The task is to find the share of Si replaced by Ge at which the volume per atom of SiC (zinc blende) reaches 11.332 Å³, within 0.090 Å³. This is determined by calculations with PBE in VASP 6.6.1. Runs are limited to 0, 25, 50, 75 and 100 %.

The search starts at 75 %, with a result of 11.755 Å³. This is above the target. Since one run does not show which direction to take, a second run is made at 25 %. It gives 10.902 Å³. A straight line through the last two points meets the target at about 50 %, so the next run is at 50 %, the nearest available setting. It gives 11.321 Å³. The deviation from the target is within the tolerance, which ends the search.